The target is a maximum atomic spin moment of 4.40 μB, with a tolerance of 0.10 μB. We compute candidates from 10 crystals of space group Pmmm that contain oxygen one after the other, using PBE+U in VASP.

We take the volume per atom of each candidate from earlier calculations and collect it in the table below.

```
candidate	volume per atom (Å³)
Ba2LuNi3O7	13.39
Ca2YMn3O7	13.39
Ba3CaV4O12	12.38
Sr2LaMn3O7	14.50
Sr3Mn4CdO8	14.29
Ba2SrMn3O7	14.94
Sr3CaFe4O8	14.01
Ba2LaMn3O7	15.27
Ca2LaMn3O7	13.86
Ba2YNi3O7	13.62
```

For crystals of space group Pmmm that contain oxygen, earlier results link a larger volume per atom with a larger maximum atomic spin moment in most cases. The next choice relies on this.

For Ba3CaV4O12, the first candidate, we obtain a maximum atomic spin moment of 1.20 μB. The result lies below the target. We move to a larger volume per atom and choose Sr3Mn4CdO8 (14.29 Å³), which yields 4.29 μB. Drawing a straight line through the last two results, we expect the target at a volume per atom of about 14.36 Å³. The nearest candidate left is Sr2LaMn3O7 (14.50 Å³), which yields 4.29 μB. Since the result is too low, we go to a larger volume per atom: Ba2SrMn3O7, at 14.94 Å³, gives 4.17 μB. Against the rule of thumb, Ba2SrMn3O7 takes us further from the target, so the volume per atom alone does not decide. The search goes on. Since the result is too low, we go to a larger volume per atom: Ba2LaMn3O7, at 15.27 Å³, gives 4.38 μB. The result lies within the tolerance. We take this crystal as the answer and end the search.